Target mean nearest-neighbour distance 1.8094 Å, tolerance 0.0300 Å, among 14 crystals that contain silicon. Calculations one candidate at a time, PBE in SIESTA 5.4.2.

Known in advance for all candidates: the mean atomic mass.

| candidate | mean atomic mass (u) |
|---|---|
| SiPb3O (Pm-3m) | 133.14 |
| SiC (Amm2) | 20.05 |
| Si2Ge3Pb (C222_1) | 80.21 |
| BaAlSiH (P3m1) | 48.35 |
| Ni2PtRuSi4 (Pm) | 65.73 |
| Hf2Nb3SiCN3 (Imm2) | 71.78 |
| Pd2Si (Pnma) | 80.31 |
| ZrHf2SiO8 (Cm) | 50.36 |
| Si2GeO6 (C2) | 24.98 |
| HfTi3Si4 (Pmmm) | 54.30 |
| SrGaNi2Si (I4mm) | 60.56 |
| TiMoSi2Ge2 (F222) | 57.54 |
| ZrNiPtSi2 (I-4m2) | 80.23 |
| PdPt3Si4 (I4mm) | 100.50 |

For crystals that contain silicon, mean atomic mass and mean nearest-neighbour distance have mostly risen together in earlier results: a higher mean atomic mass, a larger mean nearest-neighbour distance. Candidates are picked accordingly. Run 1: Si2Ge3Pb. Result 2.5029 Å. A lower mean atomic mass should lower the result. Candidate SiC (20.05 u) gives 1.8109 Å. That matches the target within tolerance. The search ends with this crystal.